Which of 11 films with (11-20) faces has a surface energy of 1.15 J/m², within 0.05 J/m²? To find out, I calculated the surface energy for one candidate at a time. I used MACE-MPA-0 in MACE. The table below lists the mean nearest-neighbour distance of each candidate. These values come from earlier calculations.

```
candidate        crystal structure    film  mean nearest-neighbour distance (Å)
ScZnGaO4(11-20)                R3m   4.9 Å                                 1.93
HgZnTe2(11-20)                 R3m  11.1 Å                                 2.70
CdS(11-20)                wurtzite  10.5 Å                                 2.53
Zn3CdO4(11-20)                P3m1   5.0 Å                                 1.96
CuAuSn2(11-20)               P-3m1   8.6 Å                                 2.69
NiBi(11-20)              NiAs type   4.1 Å                                 2.60
AlGaO3(11-20)                  R-3   7.4 Å                                 1.85
CaSi2(11-20)             CdI2 type   5.8 Å                                 2.64
MnCrTe2(11-20)                 R3m   6.6 Å                                 2.68
CuScO2(11-20)             P6_3/mmc   4.8 Å                                 1.89
VSi3C4(11-20)                 P3m1   7.8 Å                                 1.85
```

The choice of candidate follows earlier results. For films with (11-20) faces, the surface energy mostly falls as the mean nearest-neighbour distance rises.

I started with CaSi2(11-20). The calculation gives 0.79 J/m².

This result is too low. So the next candidate should have a smaller mean nearest-neighbour distance. I chose CdS(11-20), with a mean nearest-neighbour distance of 2.53 Å. It gives 0.29 J/m².

Against the rule of thumb, CdS(11-20) moved the result away from the target. This shows that the mean nearest-neighbour distance is not all that counts. The search is not finished yet. Since the value is too low, the search moves to a smaller mean nearest-neighbour distance. The next candidate is Zn3CdO4(11-20), with 1.96 Å. It gives 0.79 J/m².

This is too low. The next choice is AlGaO3(11-20), which has a smaller mean nearest-neighbour distance of 1.85 Å. Its result is 1.52 J/m².

Since the value is too high, the search moves to a larger mean nearest-neighbour distance. The next candidate is ScZnGaO4(11-20), with 1.93 Å. It gives 1.14 J/m².

The result lies within the tolerance. This crystal is the answer, found after five runs.